Task: find which of 11 bromine-doped crystals has a change in volume per atom of 5.01 % within 0.30 %, calculating the change in volume per atom with r2SCAN in the unnamed code for one candidate at a time. Each candidate's distance to the site's neighbours, taken from earlier calculations, is listed below.

| candidate | crystal structure | defect | mean distance to neighbours (Å) |
|---|---|---|---|
| Lu2TaNbO8 | P2 | Br-doped, cell of 24 atoms | 2.5659 |
| ZnHgS2 | P6_3mc | Br-doped, cell of 32 atoms | 2.8311 |
| HfNb3O6 | R-3 | Br-doped, cell of 40 atoms | 2.6531 |
| Ag2GeS3 | Cmc2_1 | Br-doped, cell of 48 atoms | 2.5297 |
| Zn2SeS | Pmn2_1 | Br-doped, cell of 32 atoms | 2.6856 |
| SnO2 | Pbcn | Br-doped, cell of 24 atoms | 2.5172 |
| Ni3Se4 | C2/m | Br-doped, cell of 28 atoms | 2.5820 |
| Pb4TeS3 | Amm2 | Br-doped, cell of 32 atoms | 3.2197 |
| Nb3Se4 | P6_3/m | Br-doped, cell of 42 atoms | 2.8254 |
| GeSnSb2Te5 | Cm | Br-doped, cell of 36 atoms | 3.1664 |
| CaO | rock salt | Br-doped, cell of 32 atoms | 2.6621 |

For bromine-doped crystals, earlier results link a larger distance to the site's neighbours mostly to a smaller change in volume per atom. The next candidate is picked accordingly.

Br-doped SnO2 comes first and yields 8.43 %. The result is too high. Br-doped CaO, with the larger distance to the site's neighbours of 2.6621 Å, follows and gives 4.87 %. This crystal is therefore the answer, found after two runs.